# Selection from films that contain scandium on the basis of electron affinity

A crystal with an electron affinity of 1.7 eV, within 0.1 eV, was searched for among 13 films that contain scandium. To this end, the electron affinity was computed with SIESTA, using PBEsol, for one candidate at a time.

The band gap of each candidate, as known from earlier calculations, is listed in the following table.

```
candidate        crystal structure                     film  band gap (eV)
YSc2InN4(010)                 C2/m                    8.2 Å           0.69
Sc2O3(10-11)                  R-3c                    4.4 Å           2.99
ScN(110)                 rock salt                    9.6 Å           0.32
Sc4InN5(110)                I4/mmm                    9.0 Å           0.79
ScAlN2(110)                 P4/mmm                    8.6 Å           1.25
Sc2CS(11-20)                  P3m1                    5.6 Å           1.12
ScAlInN3(11-20)               P3m1                    6.2 Å           0.35
ScCoTe(110)           half-Heusler                    4.2 Å           0.28
Sc3GaIn2N6(010)               C2/m                    9.6 Å           0.69
Y2Sc3N5(010)                  Immm                    4.7 Å           0.38
ScInN2(11-20)                 R-3m                    6.5 Å           0.40
ScIn3N4(10-10)                   –  12 Å, Sc at the surface           0.85
Sc3AlInN5(010)                  Cm                    8.9 Å           1.48
```

The choice of the next candidate was based on earlier results for films that contain scandium, according to which a larger band gap is mostly accompanied by a smaller electron affinity.

Initially, ScInN2(11-20) was calculated, and its electron affinity was found to be 3.8 eV.

As the value was too high, Sc2O3(10-11) was taken next because of its larger band gap of 2.99 eV. A value of 1.8 eV was obtained.

Agreement within the tolerance was thereby obtained, and the search among the crystals was ended after two runs.